Calculations with PBEsol+D3 in SIESTA are used to find, among 14 crystals that contain silicon, one whose band gap equals 0.9 eV within 0.1 eV. One candidate is calculated at a time.

Values of mean nearest-neighbour distance from earlier calculations are available for all candidates and are shown here.

| candidate | structure | mean nearest-neighbour distance (Å) |
|---|---|---|
| Mg6SiGeSn | Imm2 | 2.76 |
| Si2SnN4 | P2_1/m | 1.78 |
| SiBPN4 | R3 | 1.50 |
| ZnSiN2 | R3m | 1.78 |
| SiPbCS | R3m | 2.04 |
| Si5C3 | P-43m | 1.99 |
| SiGe2SnO8 | P-1 | 1.85 |
| SiO2 | fluorite | 1.97 |
| Si3N4 | I-43d | 1.75 |
| ZnSiN2 | Pna2_1 | 1.81 |
| Cu2HgSiS4 | I-42m | 2.23 |
| Ca6Si2SO | C2/m | 2.50 |
| Si4GeSnN8 | Pm | 1.77 |
| Si4GeC5 | R3m | 1.90 |

In earlier results for crystals that contain silicon, the band gap was mostly smaller when the mean nearest-neighbour distance was larger. This tendency is used to select among the candidates. The search starts with Si3N4, which gives 3.9 eV. To bring the result down, a crystal with a larger mean nearest-neighbour distance is chosen, namely Ca6Si2SO at 2.50 Å, and it yields 0.5 eV. Too low, so the search moves to a smaller mean nearest-neighbour distance. Cu2HgSiS4, with 2.23 Å, gives 0.9 eV. The result is close enough to 0.9 eV, so this is the crystal that was looked for. The search took three runs.